Target: a minimum direct gap of 9.9 eV within 0.2 eV, among 10 crystals of two elements. Each candidate was calculated individually with HSE06+D4 using the unnamed plane-wave code. Structural relaxation was carried out beforehand with PBE. For all candidates, the mean atomic mass is already known and is given in the following table.

```
candidate  structure  mean atomic mass (u)
RbBr       rock salt                 82.69
BN          wurtzite                 12.41
RbCl       rock salt                 60.46
RbI        rock salt                106.18
Li2S        P6_3/mmc                 15.31
AlN         wurtzite                 20.49
InN         wurtzite                 64.41
Au2S            Cmcm                142.00
SiO2          rutile                 20.03
RbF        rock salt                 52.23
```

For crystals of two elements, earlier results indicate that the minimum direct gap tends to be smaller when the mean atomic mass is higher. This was used to select the next candidate. The search starts with InN, which gives 0.6 eV. Too low. Moving to a lower mean atomic mass, the next candidate is BN (12.41 u), which yields 9.9 eV. With this result within the tolerance, the search is complete. It required two runs.